Goal: find the thickness of a film with (111) faces that gives Co (fcc) a surface energy of 1.877 J/m², to within 0.003 J/m². Method: SevenNet-l3i5 in SevenNet. The setting is limited to a fixed set. It can take 4, 8, 12 and 16 Å, and nothing in between.

We start at 16 Å. The result is 1.824 J/m². As the first run was made at an end of the range and fell short, there is just one direction left to explore. Trying 8 Å gives 1.885 J/m².

The target lies between the results at 8 Å and 16 Å. So the next run is at 12 Å, between the two. It gives 1.877 J/m². This meets the target of 1.877 J/m². The search took three runs.